The aim of this search is to find the pressure at which the volume per atom of MoSi2 (I4/mmm) reaches 13.2 Å³, within 0.1 Å³. Each run is a PBE calculation in VASP 6.6.1. The set of settings for which runs can be carried out is fixed to 0, 3, 6 and 12 GPa.

At 0 GPa, the first calculation gives 13.6 Å³. A result that is too high can be corrected with a known relation, namely that pressure lowers the volume per atom. Following it, the search continues at 3 GPa, which gives 13.4 Å³. A straight line through the last two runs reaches the target at about 6.0 GPa. The nearest available setting is 6 GPa, which gives 13.2 Å³. The run at 6 GPa gives 13.2 Å³, which meets the target of 13.2 Å³. The search took three runs.

The runs discussed so far appear below, listed in the order in which they were made.

```
pressure (GPa),volume per atom (Å³)
0,13.6
3,13.4
6,13.2
```